# Which of the crystals that contain titanium has the wanted electron–phonon coupling constant

One candidate at a time, r2SCAN runs in the unnamed plane-wave code look for a crystal among 13 crystals that contain titanium with an electron–phonon coupling constant of 0.541, within 0.020.

Each candidate's Drude plasma energy, taken from earlier calculations:

```
candidate  structure  Drude plasma energy (eV)
Ti2CuMo      Heusler                       4.6
Ti2Cu         I4/mmm                       3.5
TiNiWMo        F-43m                       4.7
TiIn            Pmma                       3.5
ZrTiC2        P4/mmm                       3.3
TiWSi2Ge2       F222                       3.3
TiMoSi          Fmmm                       3.6
TiAl2Ni       P4/mmm                       4.3
HfTiC            R3m                       3.8
TiTaMo2      Heusler                       7.8
Ti2VC3         P-3m1                       4.2
TiWGe2          P4mm                       5.3
TiVIrMo        F-43m                       2.9
```

Among crystals that contain titanium, those whose Drude plasma energy is higher have mostly shown a larger electron–phonon coupling constant in earlier results. The search uses this as a guide.

Starting with TiVIrMo, the calculated electron–phonon coupling constant is 0.154. To go up, the next choice is TiNiWMo, whose Drude plasma energy of 4.7 eV is higher. It gives 0.899. From the last two results, a straight line points to a Drude plasma energy near 3.8 eV. HfTiC is nearest among those left, with 3.8 eV, and gives 0.443. Linear estimate: a Drude plasma energy of about 4.0 eV. Nearest remaining candidate Ti2VC3 (4.2 eV), result 0.528. With this result the search has found its crystal, after four runs.